Which of 13 crystals that contain arsenic has a maximum zone-centre phonon frequency without LO shift of 224 cm⁻¹, within 20 cm⁻¹? Candidates are calculated one at a time with MACE-MPA-0 in MACE. From earlier runs, the bulk modulus of each candidate is as follows.

```
candidate,structure,bulk modulus (GPa)
CaZn2SbAs,P3m1,48.5
ScRh6AsP3,P-6,181.3
Al5As4P,Cm,86.9
Ga2InAs2P,I-4m2,63.7
InBAsN,P3m1,73.2
AlGa2BAs4,Pm,69.9
B4SbAsP2,Pmm2,157.6
AlGaBAs3,C222_1,74.7
Ga5AsP4,R3m,78.6
LaLuBiAs,R3m,60.5
AlInSbAs,Pmm2,51.8
Nb2Cd3As4,P-43m,58.8
AlGa7As7P,Cm,71.6
```

Earlier results for crystals that contain arsenic show that those with a higher bulk modulus mostly have a higher maximum zone-centre phonon frequency without LO shift. This guides the choice among the candidates. First candidate: Ga2InAs2P, with a maximum zone-centre phonon frequency without LO shift of 319 cm⁻¹. With the value too high, CaZn2SbAs comes next for its lower bulk modulus of 48.5 GPa, and it gives 175 cm⁻¹. The linear estimate from the last two results is a bulk modulus of about 53.7 GPa. Of the crystals left, AlInSbAs, at 51.8 GPa, is nearest, and it gives 299 cm⁻¹. Search closed without a result. The target was 224 cm⁻¹, and from the completed runs and the search rule the bulk modulus needed falls between 48.5 GPa and 51.8 GPa. For the candidates still untried, every bulk modulus lies outside that range. CaZn2SbAs's result of 175 cm⁻¹ came closest.